**Locating the biaxial strain in the (100) plane at which LaNbSi2O8 (I-4m2) reached the desired minimum direct gap**

Calculations with HSE06@PBE in GPAW were made to find at which biaxial strain in the (100) plane the minimum direct gap of LaNbSi2O8 (I-4m2) would come to 4.38 eV, with a tolerance of 0.02 eV. The crystal structures had been relaxed beforehand with PBEsol. Calculations could be performed at 0, +0.8, +1.6 and +2.4 %, and at these settings alone.

The value obtained in the first run, at 0 %, was 4.48 eV. The first run used the extreme setting at one end of the available range, and its value was already too high. Only settings on one side of it could therefore bring the value down, and the next run used +0.8 %, which gave 4.37 eV. With this value inside the tolerance, the search was complete after two runs.